Here's a search for the biaxial strain in the (100) plane at which SiO2 (I-42d) has a minimum direct gap of 5.95 eV (tolerance 0.02 eV). All runs are PBEsol, done in VASP 6.6.1. Runs are limited to -2.4, -1.2, 0, +1.2 and +2.4 %, and no other settings are available.

The first setting tried is 0 %, which gives 5.78 eV. Too low. With only one point it isn't clear which way to move, so I tried -1.2 % next and got 5.86 eV. From the last two runs, a linear estimate gives about -2.5 %. The next run is at -2.4 %, the closest setting available, and it gives 5.95 eV. Good enough, as it's inside the tolerance, and the search ends there.